For MgZnSn2O6 (R3), the density depends on the pressure. This search finds the pressure that gives a density of 6.36 g/cm³, within 0.01 g/cm³. The calculations are done with rigid-ion Morse in LAMMPS. Runs are possible only at the following settings: 0, 2, 4, 6 and 8 GPa.

The first run is at 8 GPa. It gives 6.50 g/cm³.

The current value is too high. It is known that pressure raises the density. The search therefore moves to 4 GPa, which gives 6.36 g/cm³.

This meets the tolerance. The workflow ends the search.